Finding the biaxial strain in its plane that gives MoBr2O2 (single layer) a chosen band gap

This part searches for a value of the biaxial strain in its plane that brings the band gap of MoBr2O2 (single layer) to 2.84 eV. Results within 0.01 eV count as a match. The method is HSE06@PBE, and the program is GPAW. The atomic positions and cells were relaxed with PBE beforehand. Runs are possible only at the following settings: -0.5, 0, +0.5 and +1 %.

The search begins at 0 %. Here the result is 2.67 eV. This is too low. One result is not enough to tell which way to change the setting. I therefore tried +1 %, which gives 2.85 eV. This is within the tolerance. The search is complete. Interpolation between the runs suggests that 2.84 eV is reached exactly at about +0.944 %.